This search covers 13 crystals that contain calcium. We seek a mean nearest-neighbour distance of 2.6394 Å within 0.0300 Å. Each candidate is calculated in turn with SevenNet-l3i5+D3(BJ) in SevenNet.

Below, each candidate appears with its known mean atomic mass.

\begin{tabular}{lrr}
\hline
candidate & structure & mean atomic mass (u) \\
\hline
CaMg2As2 & P-3m1 & 47.7 \\
Ca2TiSnO6 & I4/m & 34.3 \\
CaF2 & rutile & 26.0 \\
CaPb2I6 & P3m1 & 135.1 \\
BaCaZr2O6 & I-42m & 45.6 \\
Ca4BiAsO & Cmcm & 65.7 \\
CaTiO3 & I4/mcm & 27.2 \\
Ca2ZrTiO6 & Amm2 & 31.5 \\
CaSnO3 & I4/mcm & 41.4 \\
SrCaTiSnO6 & P4mm & 39.0 \\
Ca4HfSn3O12 & P-1 & 44.3 \\
CaF2 & fluorite & 26.0 \\
Ca2TaAlO6 & P4/mmm & 38.4 \\
\hline
\end{tabular}

Among crystals that contain calcium, those with a higher mean atomic mass mostly have a larger mean nearest-neighbour distance, according to earlier results. The search uses this trend.

First, Ca4HfSn3O12: the mean nearest-neighbour distance is 2.1286 Å. Below the target, the search moves to a higher mean atomic mass and takes Ca4BiAsO (65.7 u). This gives 2.6267 Å. It meets the target within the tolerance. The search ends after two runs.